Tuning the density of AlSb (wurtzite) by biaxial strain in the (0001) plane

The task is to locate the biaxial strain in the (0001) plane for which the density of AlSb (wurtzite) equals 3.988 g/cm³, with a tolerance of 0.010 g/cm³. All runs use MACE-MPA-0 in MACE. Calculations are available only at -2.4, -1.2, 0, +1.2 and +2.4 %, so the question can be answered only for these settings.

Starting at +1.2 %, the calculation returns 4.059 g/cm³.

It is known that stretching a crystal usually lowers its density. With the current value too high, the search therefore continues at +2.4 %, where the result is 3.994 g/cm³. With this value inside the tolerance, no further runs are needed.